Target: a volume per atom of 13.54 Å³ for ScNbPb2O6 (Amm2), within 0.01 Å³. Setting varied: biaxial strain in the (001) plane. Method: PBEsol in Quantum ESPRESSO 7.5. For this question, the choice is limited to -1.5, -1, -0.5 and 0 %, since those are the only settings at which runs are possible.

At -1.5 %, the result is 13.46 Å³. At this point the result is too low. It is known that stretching a crystal usually gives it more volume. Following that, the next run uses -1 %, and the value there is 13.54 Å³. That meets the target within the tolerance, which ends the search after two runs.